## Determination of the share of Pb replaced by Ge at which Pb4TeSe2S (single layer) attains a target formation energy

The question addressed was at which share of Pb replaced by Ge the formation energy of Pb4TeSe2S (single layer) attains -0.444 eV/atom, within 0.010 eV/atom. It was answered by PBE calculations performed with VASP 6.6.1. No runs can be carried out except at 0, 25, 50, 75 and 100 %.

A first calculation was made at 100 %, yielding -0.151 eV/atom. A value above the target was obtained in the first run, which used a setting at one end of the range. The search is therefore continued on the one remaining side, with 50 %. The result is -0.241 eV/atom. Although the change was in the right direction, it was insufficient. A run at 25 %, further on, yielded -0.371 eV/atom. The last two results, joined by a straight line, place the target at about 11 %. At 0 %, the nearest setting available, -0.438 eV/atom was obtained. The tolerance is met, and the search is concluded with four runs in total.